Among 8 antimony-doped crystals that contain silicon, we searched for one with a substitution energy of 1.1 eV, within 0.1 eV, calculating the substitution energy with PBEsol in VASP for one candidate at a time.

For each candidate, the change in volume per atom had been obtained in earlier calculations. These values are shown below.

| candidate | crystal structure | defect | change in volume (%) |
|---|---|---|---|
| TiPt6Si2 | P-6 | Sb-doped, cell of 27 atoms | 2.539 |
| Si2Ge3SnN8 | Pm | Sb-doped, cell of 28 atoms | 4.882 |
| TiSi | Cmmm | Sb-doped, cell of 32 atoms | 2.807 |
| Si3GeSnC3 | P3m1 | Sb-doped, cell of 32 atoms | 0.371 |
| Y2Al3SiSn | Cm | Sb-doped, cell of 28 atoms | -0.009 |
| MoSiC2 | P-4m2 | Sb-doped, cell of 32 atoms | 1.070 |
| Si11Ge5 | Pm | Sb-doped, cell of 32 atoms | 1.116 |
| Si2GeSn | P-4m2 | Sb-doped, +2% biaxial strain in the (001) plane, cell of 32 atoms | -0.327 |

Candidates were chosen according to earlier findings for antimony-doped crystals that contain silicon, in which a larger change in volume per atom mostly accompanied a higher substitution energy.

The calculation for Sb-doped MoSiC2, the first candidate, yielded 0.8 eV. As the result was too low, Sb-doped Si11Ge5 followed, with a larger change in volume per atom of 1.116 %. It gave 0.9 eV. This result was too low, so a crystal with a larger change in volume per atom was taken next: Sb-doped TiSi, with 2.807 %, gave 1.1 eV. This crystal was accordingly the one sought, and no further candidates were examined after three runs.